It is to be found which of 13 crystals that contain lead reaches a volume per atom of 18.3 Å³ to within 0.8 Å³. For this, PBE calculations in CP2K are run on one candidate at a time. Known values of the mean atomic mass are available for every candidate, as listed here.

```
candidate     structure  mean atomic mass (u)
PtPbBr6            R-3m                110.21
SnPb2SeS2          I4mm                112.70
La6SnPb          P4/mmm                144.92
WPbO4          I4_1/amd                 75.84
HfGePbO6             P2                 61.59
CdPb3Se4           R-3m                131.24
CdCu2PbTe4        I-42m                119.64
Pb3Se2S          I4/mmm                135.27
V4ZnPbC2          P-6m2                 62.55
Re6GePbC2        P4/mmm                142.11
Li2Pb       cubic Laves                 73.69
Pb6Te5Se           P2/m                163.35
Si3SnPbC3            Pm                 55.77
```

The selection is guided by a trend seen in earlier results for crystals that contain lead: where the mean atomic mass is higher, the volume per atom is mostly larger as well.

1. A first calculation was made for Si3SnPbC3, giving 16.4 Å³.
2. To bring the result up, a candidate with a higher mean atomic mass is needed. The next calculation is for V4ZnPbC2, with a mean atomic mass of 62.55 u, and gives 13.5 Å³.
3. With V4ZnPbC2, the result moved in the wrong direction, contrary to the rule of thumb. The mean atomic mass alone is evidently not decisive, and the search was carried on. Since the result was too low, WPbO4 was chosen next for its higher mean atomic mass of 75.84 u. A value of 17.9 Å³ was obtained.

Since this crystal meets the target, it is taken as the result of the search, which required three runs.